**Candidates for a target lattice parameter c among crystals of space group P222_1**

Target: a lattice parameter c of 6.085 Å, within 0.050 Å, among 8 crystals of space group P222_1. Each candidate is calculated separately with r2SCAN in the unnamed plane-wave code.

Known mean atomic mass of the candidates:

```
candidate   mean atomic mass (u)
GaInSbAs                    95.3
GaInSbP                     84.3
AlGaAsN                     46.4
AlGaSbN                     58.1
AlInAg2Te4                 108.5
AlGaSbP                     62.4
AlGaPN                      35.4
GaInAg2Se4                  89.5
```

The selection uses a trend seen in earlier results for crystals of space group P222_1: a higher mean atomic mass mostly comes with a larger lattice parameter c.

The first candidate is AlInAg2Te4. Its lattice parameter c comes out as 6.438 Å.

This is too high, so a crystal with a lower mean atomic mass is next: GaInSbAs, with a mean atomic mass of 95.3 u. It gives 6.101 Å.

This meets the target within the tolerance, and the search among the crystals ends here.